This section determines the pressure at which the lattice parameter c of PdTe (NiAs type) reaches 5.6917 Å, within 0.0030 Å. The answer is obtained from PBE calculations in VASP. The available runs are restricted to the settings 0, 1, 2 and 3 GPa.

Starting at 0 GPa, the calculation returns 5.7314 Å. It is known that pressure usually shortens the lattice parameters. With the present value too high, the appropriate next setting is 2 GPa, and it gives 5.6910 Å. This lies within the tolerance, and the search is complete after two runs. Interpolation between the runs places exactly 5.6917 Å at about 1.97 GPa.